This search covers 16 crystals that contain scandium, and the aim is a static permittivity of 47.84 within 2.00. Candidates are calculated one by one with PBEsol in the unnamed code. The table below lists the minimum direct gap for each candidate, taken from earlier calculations.

```
candidate          minimum direct gap (eV)
ScGa2B3N6 (Cm)                       2.721
Sc2AlInN4 (R-3m)                     2.052
Sc2SiGeO7 (Cm)                       4.646
Sc2AlIn2N5 (C2/m)                    1.597
ScTaO4 (Cmc2_1)                      3.473
Y2ScInN4 (R3m)                       1.430
Sc4AlInN6 (C2/m)                     1.607
ScAl2Ga3N6 (P3m1)                    2.606
ScNbO4 (P2/c)                        3.587
ScAl2InN4 (P3m1)                     1.558
Sc4AlGaN6 (C2/m)                     1.472
ScGa2N3 (Imm2)                       2.633
Sc2AlIn2N5 (R3m)                     2.216
Sc3Al5N8 (Pm)                        3.417
Sc2AlGaN4 (Cm)                       1.456
Sc3InN4 (R-3m)                       1.598
```

Among crystals that contain scandium, a larger minimum direct gap has mostly gone with a lower static permittivity in earlier results. The choice of candidates follows this trend. First in line is Sc2SiGeO7, whose static permittivity is 11.69. The value lies below the target, so the search turns to a smaller minimum direct gap and takes ScGa2B3N6, at 2.721 eV. This gives 14.35. This is too low, so a crystal with a smaller minimum direct gap is next: Y2ScInN4, with 1.430 eV. It gives 52.73. Linear estimation from the last two results suggests a minimum direct gap of about 1.594 eV. With 1.597 eV, Sc2AlIn2N5 (C2/m) is the nearest candidate left. It yields 46.24. This crystal is the one the search was looking for, found after four runs.